Which of 14 crystals of four elements has an effective electron mass of 0.26 mₑ, within 0.03 mₑ? The candidates were calculated one at a time with AM05 in VASP 6.6.1 to answer this. The crystal structures used here had been relaxed beforehand with PBE.

For each candidate, the band gap is already known from previous calculations and is shown below.

```
candidate             band gap (eV)
Ba3Ti2SnO9 (P4/mmm)           1.691
Zr2HfSiO8 (Pmm2)              1.650
Sc2Si3N4O3 (P-42_1m)          2.343
YSc6InN8 (C2/m)               0.348
ZrGe3Sn2O9 (P-3m1)            2.023
Al2Ga2InAs5 (Cm)              0.531
GaAgSeS (Pc)                  0.422
MgZnGe2O6 (R3)                2.752
Rb2CdSnI6 (P4/m)              0.936
ZrSi3Ge2N8 (C2/m)             1.109
LuYSc2O6 (P4/mmm)             2.453
BaCaTi2O6 (Imm2)              2.415
GaAgSeS (C2)                  0.477
Na3SbSe2S2 (Fmm2)             1.364
```

The choice of candidates was guided by a trend seen earlier for crystals of four elements: where the band gap is larger, the effective electron mass is mostly larger as well.

The search begins with Na3SbSe2S2, which gives an effective electron mass of 0.76 mₑ. The value is too high, which points to a crystal with a smaller band gap, and YSc6InN8, whose band gap is 0.348 eV, yields 0.26 mₑ. This crystal meets the target within the tolerance and ends the search.